Selection of a crystal by minimum direct gap from crystals that contain germanium

Among 9 crystals that contain germanium, one with a minimum direct gap of 4.388 eV, within 0.100 eV, is sought. The minimum direct gap is calculated for one candidate after another with PBE in FLEUR MaX-R8.1. The geometries were taken from an earlier relaxation with LDA. For every candidate, the mean atomic mass is already available, as listed below.

\begin{tabular}{lrr}
\hline
candidate & structure & mean atomic mass (u) \\
\hline
HfGeO3 & cubic perovskite & 59.82 \\
GeSe & R3m & 75.80 \\
GeTe & R3m & 100.11 \\
Ge2TeS & Cm & 76.23 \\
SrLi2GeS4 & I-42m & 37.80 \\
MgZnGe2O6 & R3 & 33.09 \\
ZrGeO4 & Cmmm & 37.98 \\
MgGeO3 & R-3 & 28.99 \\
Si3Ge & P3m1 & 39.22 \\
\hline
\end{tabular}

Earlier results for crystals that contain germanium indicate that a higher mean atomic mass mostly comes with a smaller minimum direct gap, and the candidates are chosen with this in mind. A minimum direct gap of 1.867 eV is obtained for the first candidate, HfGeO3. Too low a value is obtained, so the search moves to a lower mean atomic mass. For MgZnGe2O6, with 33.09 u, the result is 3.398 eV. The value lies below the target. The next candidate, MgGeO3, has a lower mean atomic mass (28.99 u) and yields 4.432 eV. The target value of 4.388 eV is reached with this crystal, after three runs in total.